Which share of Rh replaced by Co brings the net spin moment per atom of Rh (fcc) to 1.50 μB within 0.04 μB? PBE runs in SIESTA decide it. Only 25, 50, 75 and 100 % are available as settings.

The first setting, 50 %, gives 1.13 μB. The value is below target. One run does not show which way to go, so 100 % is tried next, giving 1.66 μB. A straight line through the last two results points to about 85 %. 75 % is the nearest setting and gives 1.51 μB. The target of 1.50 μB is met within tolerance, so the search stops here.